**Finding the pressure that gives TiNbRu2 (Heusler) a set mean nearest-neighbour distance**

We calculate the mean nearest-neighbour distance of TiNbRu2 (Heusler) with r2SCAN in GPAW 26.7.0 at several values of the pressure until it equals 2.649 Å within 0.003 Å. The search is restricted to the settings 0, 5, 10 and 15 GPa.

The first run, at 0 GPa, gives 2.700 Å. The current value is too high. As pressure usually brings the atoms closer together, 5 GPa is the setting to try next. It gives 2.682 Å. Drawing a straight line through the last two results gives roughly 14.2 GPa. The closest setting, 15 GPa, yields 2.650 Å. The target of 2.649 Å is met within the tolerance, and the search stops here.